To find which of 11 crystals of space group I-4 reaches a minimum direct gap of 1.829 eV (within 0.200 eV), candidates were run one by one with HSE06 in VASP 6.6.1. All geometries come from an earlier relaxation with PBEsol.

Known values of mean atomic mass for all candidates are given in the following table.

\begin{tabular}{lr}
\hline
candidate & mean atomic mass (u) \\
\hline
Cu2HgSnTe4 & 119.6 \\
AlPO4 & 20.3 \\
GaInCu2Se4 & 78.4 \\
Al2CuAgTe4 & 92.0 \\
BiAsO4 & 58.0 \\
ScHf2TaO8 & 59.2 \\
MgAg2SnS4 & 60.9 \\
NaAl2AgTe4 & 86.9 \\
Cr2AgBiO8 & 45.7 \\
LiZnPSe4 & 59.9 \\
AlGa4As5 & 68.0 \\
\hline
\end{tabular}

As earlier results for crystals of space group I-4 show, a higher mean atomic mass usually means a smaller minimum direct gap. Candidates are chosen with this in mind.

1. LiZnPSe4 was calculated first and gives 3.024 eV.
2. That is too high, so a crystal with a higher mean atomic mass is next: GaInCu2Se4, with a mean atomic mass of 78.4 u. It gives 1.064 eV.
3. Drawing a straight line through the last two points places the target near a mean atomic mass of 71.2 u. AlGa4As5 (68.0 u) is nearest among those left and gives 1.589 eV.
4. Linear estimate from the last two results: a mean atomic mass of about 63.2 u. The closest candidate left is MgAg2SnS4, at 60.9 u, which yields 1.848 eV.

The crystal meets the requirement, so no further candidates are checked. Total: four runs.